This section searches 14 crystals of space group R3m for one with a density of 6.49 g/cm³. A deviation of 0.10 g/cm³ is allowed. Each candidate is calculated separately with PBE+D3(BJ) in VASP. The mean atomic mass does not need to be calculated. The table lists it for every candidate.

| candidate | mean atomic mass (u) |
|---|---|
| LiInPI | 70 |
| ScBiTe2S | 108 |
| ZnGeS3 | 47 |
| YAuH2F2 | 54 |
| CdI2 | 122 |
| Ga2B3PN4 | 26 |
| Y2TeSeO | 80 |
| Bi2Sb2Se3S3 | 99 |
| Al2TeSe2 | 68 |
| Bi2Te2Se | 150 |
| BiSbTeSeS | 114 |
| LuAuH2F2 | 69 |
| LiBSe2 | 44 |
| La4Te3S3 | 103 |

Among crystals of space group R3m, a higher mean atomic mass mostly goes with a higher density. This is known from earlier results. It helps us choose the next candidate.

The first crystal to be calculated is LiBSe2. It gives 4.14 g/cm³.

The result falls short of the target. The next crystal needs a higher mean atomic mass. ScBiTe2S fits this with 108 u. Its result is 6.55 g/cm³.

The result lies within the tolerance. This crystal is the answer, found after two runs.